**Screening crystals that contain aluminium for a given formation energy**

Which of 16 crystals that contain aluminium has a formation energy of −0.384 eV/atom, within 0.080 eV/atom? The formation energy is calculated for one candidate at a time, with MACE-MPA-0 in MACE. The table lists the candidates with their known mean atomic mass.

```
candidate,mean atomic mass (u)
Al2CoRu (P4/mmm),53
Al5InSb6 (P31m),82
LaAl3Ag2 (P6/mmm),73
AlGaIn2O4 (P-31m),49
LiAl2Ir (Heusler),63
LuAlO3 (R3m),50
Al2CO (I-42d),20
Al4NiCu3 (Im-3m),45
AlAgAs2P2 (C2),58
Hf3Ti3Al2Au (Amm2),103
AlBiO3 (C2/m),57
Al3In2As5 (Imm2),69
AlInIr6 (P4/mmm),162
AlIn2AuSb4 (P-4m2),118
AlGaIn2Se6 (Cm),80
Ti4Al2CO (P-3m1),34
```

The search was guided by earlier results for crystals that contain aluminium. In these, the formation energy is mostly higher where the mean atomic mass is higher. The search begins with LuAlO3, which gives −3.449 eV/atom. This lies below the target. A higher mean atomic mass is needed. AlInIr6 has 162 u and gives −0.117 eV/atom. This lies above the target. A lower mean atomic mass is needed. AlIn2AuSb4 has 118 u and gives −0.065 eV/atom. AlIn2AuSb4 does not follow the rule of thumb. Its result lies further from the target. Other factors besides the mean atomic mass play a part. The search continues. A result that high called for a lower mean atomic mass. The next candidate, Hf3Ti3Al2Au, with a mean atomic mass of 103 u, gave −0.243 eV/atom. A linear estimate from the last two results gives a mean atomic mass of about 91 u. The closest remaining crystal is Al5InSb6, at 82 u. Its result is −0.157 eV/atom. Contrary to the rule of thumb, Al5InSb6 gives a result further from the target. The mean atomic mass does not account for everything. The search continues. Since the result is too high, we turn to a lower mean atomic mass and take Al3In2As5 (69 u). It gives −0.370 eV/atom. This crystal is the one sought. The search needed six runs in total.